Among 13 crystals of the WC type, the question is which has a lattice parameter c of 3.61 Å, within 0.06 Å. To answer it, candidates are calculated in turn with r2SCAN in VASP. For all candidates the mean atomic mass is known beforehand. The table below gives it.

```
candidate  mean atomic mass (u)
MoC                          54
ZrSe                         85
FeCu                         60
TiS                          40
TiO                          32
InN                          64
InCu                         89
TiTa                        114
TiTe                         88
TiSe                         63
HfS                         105
CuRh                         83
BP                           21
```

For crystals of the WC type, previous results suggest a simple guide: where the mean atomic mass is higher, the lattice parameter c is mostly larger as well. The candidates are picked with this in mind. We begin with MoC. Its lattice parameter c comes out as 2.82 Å. Since the result lies below the target, we turn to a crystal with a higher mean atomic mass. This is ZrSe, at 85 u, and it gives 3.63 Å. This is close enough to 3.61 Å, so this crystal is the answer to the search.